# Screening crystals that contain niobium by formation energy

Among 11 crystals that contain niobium, we seek one with a formation energy of -0.47 eV/atom, allowing a deviation of 0.10 eV/atom. Each candidate is calculated separately with WC, using SIESTA. Values of the mean nearest-neighbour distance for all candidates, taken from earlier calculations, appear in the following table.

| candidate | structure | mean nearest-neighbour distance (Å) |
|---|---|---|
| Hf3Nb2SiN6 | P-3m1 | 2.1483 |
| Sr2NbSnO6 | P4/mmm | 2.1914 |
| KBa2Nb3O9 | P-3m1 | 2.1907 |
| Zr2HfNbO8 | Cm | 2.0501 |
| Nb2S5 | I4/mmm | 2.3238 |
| Li2TaNbO6 | C2 | 1.9848 |
| TaNb3N4 | Pmm2 | 2.2134 |
| KSrNb2O6 | P4/mmm | 2.1646 |
| TiNbMoSi6 | P2 | 2.5386 |
| TaNbC2 | P4/mmm | 2.2285 |
| Ba2NbSnO6 | I4/m | 2.1734 |

In earlier results for crystals that contain niobium, a higher formation energy mostly appears together with a larger mean nearest-neighbour distance, and the search used this relation to decide which candidates to calculate.

A first calculation, for Li2TaNbO6, returns -2.79 eV/atom.

The result is too low. A crystal with a larger mean nearest-neighbour distance is chosen next, namely Nb2S5, with 2.3238 Å, and the calculation gives -0.54 eV/atom.

With this the search ended, since this crystal meets the target of -0.47 eV/atom, after two runs in total.